Targeting a given mean nearest-neighbour distance within crystals of four elements

Among 11 crystals of four elements, we seek one whose mean nearest-neighbour distance is 2.59 Å within 0.03 Å, calculating candidates one by one with MACE-MPA-0+D3(BJ) in MACE. Each candidate comes with a known mean atomic mass, listed here.

| candidate | mean atomic mass (u) |
|---|---|
| ZrHfPb2O6 (Amm2) | 78 |
| ZnCdSnO4 (Pmma) | 51 |
| WMoTeSe3 (P2/m) | 107 |
| Sr2HfPbO6 (Fm-3m) | 66 |
| CaLi2Nb2O7 (Cmcm) | 29 |
| BeCd2HgTe4 (Pmm2) | 118 |
| BeCd2HgSe4 (Pmm2) | 94 |
| HfGe2SnO8 (I-4) | 48 |
| HfSiSnO6 (P2) | 47 |
| La2TiBiO6 (R3) | 63 |
| GaInTeS (Pmn2_1) | 86 |

Among crystals of four elements, a higher mean atomic mass mostly goes with a larger mean nearest-neighbour distance, according to earlier results. The search uses this trend to pick the next candidate.

The search opens with HfGe2SnO8, at 1.84 Å. This is too low, so a crystal with a higher mean atomic mass is next: BeCd2HgTe4, with 118 u. It gives 2.64 Å. Joining the last two points by a straight line gives about 114 u as the mean atomic mass for the target. Among those left, WMoTeSe3 at 107 u is nearest, with a result of 2.57 Å. This is the crystal sought, and the search ends.